For Co2CuBiO4 (C2/m), the task is to find the pressure at which the volume per atom comes to 11.01 Å³, give or take 0.05 Å³. The runs were done with r2SCAN in the unnamed code. Since the calculations can only be done at 0, 5, 10, 15 and 20 GPa, the question really comes down to which of these settings gets closest.

I started at 10 GPa, which gives 10.72 Å³. The current result is too low, and pressure lowers the volume per atom. Putting those two together, the next setting to try was 5 GPa. It gave 10.99 Å³. That is within the tolerance, so the search stops here.